**TiSiC2 (R3m): finding the biaxial strain in the (0001) plane that gives a target mean nearest-neighbour distance**

At which biaxial strain in the (0001) plane does the mean nearest-neighbour distance of TiSiC2 (R3m) come to 1.9188 Å, within 0.0010 Å? We answered this with PET-OMat-S+D3(BJ) calculations in UPET. Only -1.5, -0.75, 0, +0.75 and +1.5 % are available as settings for the runs.

Starting at 0 %, we obtain 1.9316 Å. It is known that stretching a crystal usually moves its atoms apart. The result so far was too high, so the next setting was -0.75 %. This gave 1.9263 Å. A straight line through the last two runs reaches the target at about -1.81 %. The nearest available setting is -1.5 %, which gives 1.9188 Å. The target was 1.9188 Å, and this result is within the tolerance. The search ended after three runs.